Which biaxial strain in the (010) plane gives MnZnS2 (Cm) a strain normal to the plane of -0.9 %, within 0.1 %? Calculations with PBEsol in VASP 6.6.1 settle this. We can run the calculations only at -1.5, -0.75, +0.75 and +1.5 %.

We start at +0.75 % and get -0.7 %. With the value too high, we turn to +1.5 %, because a crystal that is stretched in a plane usually gets thinner across it. This run gives -1.3 %. Our runs at +0.75 % and +1.5 % enclose -0.9 %, but both miss it by more than the tolerance, and no setting lies between them. We therefore report +0.75 % as the closest, with -0.7 %. A linear estimate places -0.9 % at about +1.00 %.